Target: a mean nearest-neighbour distance of 2.2427 Å for BaNbO3 (cubic perovskite), within 0.0006 Å. The setting varied is shear strain between [110] and [001], and the mean nearest-neighbour distance is calculated with MACE-MPA-0 using MACE. Only the following settings can be checked: 0, +1.5, +3 and +4.5 %.

A first calculation at 0 % returns 2.2474 Å.

The first run used the setting at one end of the range, and its value came out too high. Only settings on one side remain, so +1.5 % is next. It gives 2.2443 Å.

The trend is right but the step was too small, so +4.5 % was tried next, giving 2.2383 Å.

Drawing a straight line through the last two results puts the target near +2.3 %. At +3 %, the nearest setting available, the result is 2.2413 Å.

Since the results for +1.5 % and +3 % enclose the target of 2.2427 Å and both lie outside the tolerance, no available setting works. Of the two, +3 % is closer, giving 2.2413 Å. A straight line between them meets the target near +2.3 %.